Target: a volume per atom of 17.183 Å³ for Ti (fcc), within 0.030 Å³. The setting varied is biaxial strain in the (111) plane, and the volume per atom is calculated with r2SCAN using the unnamed plane-wave code. Only the following settings can be checked: -0.8, 0, +0.8 and +1.6 %.

A first calculation at 0 % returns 17.350 Å³. Current result: too high. It is known that stretching a crystal usually gives it more volume. That points to −0.8 %, which gives 17.163 Å³. That is within tolerance of the target, so the search stops here. An exact value of 17.183 Å³ would correspond to roughly −0.714 %, interpolated between runs.